At which biaxial strain in the (001) plane does the strain normal to the plane of Nb3Ir (Pm-3n) come to -1.315 %, within 0.100 %? This is determined with r2SCAN in VASP 6.6.1. Calculations are available for -2.4, -1.2, +1.2 and +2.4 % only.

The first calculation, at -2.4 %, results in 1.458 %.
The result is too high, and a crystal that is stretched in a plane usually gets thinner across it. The next setting is therefore +1.2 %, for which -0.662 % is obtained.
From the last two runs, a straight line suggests about +2.3 %. The closest setting available is +2.4 %, which yields -1.303 %.
This result lies within the tolerance, so no further runs are made.